Screening crystals that contain carbon for a target maximum zone-centre phonon frequency without LO shift

To find a crystal among 12 crystals that contain carbon with a maximum zone-centre phonon frequency without LO shift of 662.35 cm⁻¹, within 10.00 cm⁻¹, the candidates were calculated one by one with PBEsol, using the unnamed plane-wave code.

The table below lists the mean nearest-neighbour distance of the candidates, as obtained in earlier calculations.

| candidate | mean nearest-neighbour distance (Å) |
|---|---|
| NbAlWC (P6_3mc) | 2.2890 |
| CdGeCO (P3m1) | 2.0175 |
| TiNbAsC (P4/mmm) | 2.3766 |
| ZrMo2CN2 (P3m1) | 2.1587 |
| HfTiAsC (P4/mmm) | 2.3845 |
| NbMo2CN2 (P-6m2) | 2.1779 |
| Ta3MoC4 (Pmmm) | 2.1986 |
| TaAlC2 (R-3m) | 2.1720 |
| TiNb2AlC2 (P6_3/mmc) | 2.2669 |
| Mo6C5 (C2/m) | 2.0738 |
| ZrTiC2 (R-3m) | 2.2222 |
| RuMoSiC (P3m1) | 2.2243 |

In selecting candidates, I relied on the trend found earlier for crystals that contain carbon: those with a larger mean nearest-neighbour distance mostly showed a lower maximum zone-centre phonon frequency without LO shift.

Starting with ZrTiC2, the maximum zone-centre phonon frequency without LO shift was found to be 686.29 cm⁻¹. The value exceeded the target, and TiNb2AlC2, whose mean nearest-neighbour distance of 2.2669 Å was larger, was calculated next. It gave 670.11 cm⁻¹. This was the crystal that had been sought, and the search ended there.